My target is a minimum direct gap of 1.197 eV for Cs2PtBr6 (Fm-3m), with a tolerance of 0.008 eV. I vary the thickness of a film with (110) faces and calculate each setting with PBE in SIESTA. For the structures I used geometries previously relaxed with r2SCAN. For this question I am limited to the settings 3.9, 7.8, 11.7 and 15.6 Å, and I cannot place runs between them.

At 3.9 Å I get 1.709 eV.

Since the first value, taken at one end of the available settings, was too high, the remaining candidates all lie on a single side. Next comes 11.7 Å, and it gives 1.214 eV.

The last step went the right way but not far enough, so I moved on to 15.6 Å, which gives 1.195 eV.

This result lies within the tolerance, and I ended the search at this point.

Below is the full list of my runs up to this point, given in the order I ran them.

| thickness (Å) | minimum direct gap (eV) |
|---|---|
| 3.9 | 1.709 |
| 11.7 | 1.214 |
| 15.6 | 1.195 |